To see where the mean nearest-neighbour distance of MgZrTiO5 (Cmc2_1) comes to 1.923 Å within 0.001 Å, I varied the pressure and calculated each case with r2SCAN in the unnamed code. Of all the settings, only 0, 2, 4 and 8 GPa are open to me for runs.

Starting at 0 GPa, I got a value of 1.946 Å. The value so far was too high. Since pressure usually brings the atoms closer together, I knew which side to go to, and the next run at 4 GPa gave 1.934 Å. Following a straight line through the last two results, I expected the target near 7.7 GPa. So I tried 8 GPa, the nearest setting, and got 1.923 Å. Close enough to the target, so I stopped here.